**Finding the pressure that gives SrSiO3 (cubic perovskite) a chosen density**

The task is to find the pressure at which SrSiO3 (cubic perovskite) has a density of 5.88 g/cm³, to within 0.02 g/cm³. The calculations use r2SCAN in the unnamed plane-wave code. Only the following settings are available for runs: 0, 5, 10 and 15 GPa.

At 0 GPa, the starting point, the result is 5.55 g/cm³. Our current result is too low. We know that pressure raises the density, and this tells us to move to 10 GPa. There the value is 5.78 g/cm³. From a straight line through the last two points we estimate 14.3 GPa. The closest setting available is 15 GPa, giving 5.88 g/cm³. Since this is within the tolerance, the search is finished after three runs.